### Locating a crystal with a given elastic constant C33 among crystals of four elements

Among 10 crystals of four elements, the one with an elastic constant C33 of 266.12 GPa, within 8.00 GPa, is sought. The elastic constant C33 is calculated for one candidate at a time, with MACE-MPA-0 in MACE.

Earlier work provides volume per atom for each candidate, as listed in the following table.

| candidate | structure | volume per atom (Å³) |
|---|---|---|
| Mn3Ga2Co6Si | P-3m1 | 11.6 |
| Ca8Sb4H2O | I4/mmm | 24.4 |
| CoNiRu2Si8 | R3m | 14.2 |
| BaCoPdAs2 | I-4m2 | 21.8 |
| LaYAl2O6 | R3 | 12.0 |
| Sr3TiNb2O9 | P-3m1 | 13.2 |
| CaZnCd2O4 | P3m1 | 16.1 |
| RbMg4As2P | P4/mmm | 25.5 |
| Na3PH6O7 | R3 | 9.6 |
| Ga4BSb2As3 | R3m | 23.7 |

It has been found for crystals of four elements that, where the volume per atom is larger, the elastic constant C33 is mostly lower. This guides the search.

The first candidate is Mn3Ga2Co6Si. Its elastic constant C33 comes out as 381.31 GPa.

The value is too high. The next candidate, CaZnCd2O4, has a larger volume per atom (16.1 Å³). For it, 104.38 GPa is obtained.

A straight line through the last two results puts the target at a volume per atom of about 13.5 Å³. Of the crystals left, Sr3TiNb2O9 comes nearest, with 13.2 Å³. It gives 263.74 GPa.

This crystal meets the requirement. The search is finished after three runs.